# Finding the pressure that gives Si5Ge2C5 (Cm) a chosen mean nearest-neighbour distance

At which pressure does the mean nearest-neighbour distance of Si5Ge2C5 (Cm) reach 1.799 Å, within 0.002 Å? Calculations with r2SCAN in VASP answer the question. Calculations are available only at 0, 4, 8, 12 and 16 GPa.

The calculation at 0 GPa, the first in the series, gives 1.832 Å. The value found up to this point is too high. Pressure usually brings the atoms closer together, so the search moves to 8 GPa, where the result is 1.809 Å.

Drawing a straight line through the last two results puts the target near 11.5 GPa. The run is made at 12 GPa, the nearest available setting, and gives 1.798 Å. The target is reached within the tolerance, and the search finishes here.